This section determines the biaxial strain in the plane normal to [001] required for Ga2O3 (corundum) to reach a band gap of 2.43 eV within 0.03 eV. All runs were performed in the unnamed plane-wave code at the PBEsol level. No settings other than 0, +0.75, +1.5, +2.25 and +3 % are accessible in the calculations.

The search was started at 0 %, where a value of 2.70 eV was obtained.

A value that was too high was obtained with the first run, which used an extreme setting. Settings on one side only are left to be tried. +1.5 % was run next and yielded 2.44 eV. The target of 2.43 eV is thereby met within the tolerance, and the search was stopped.